# Finding the share of Sn replaced by Si that gives Ca3SnO (Pm-3m) a target density

I searched for the share of Sn replaced by Si that gives Ca3SnO (Pm-3m) a density of 3.86 g/cm³, accepting a deviation of 0.06 g/cm³. All runs used PBEsol with VASP 6.6.1. Please keep in mind that only 0, 25, 50, 75 and 100 % can be computed. Intermediate settings are not accessible.

At 25 %, the calculation gives 3.60 g/cm³. Because the result is too low and the trend is not yet known, I ran a second calculation at 0 %. The result was 3.88 g/cm³.

That is close enough to the target of 3.86 g/cm³, and the search concludes after two runs. An interpolation between the runs places 3.86 g/cm³ itself near 1.8 %.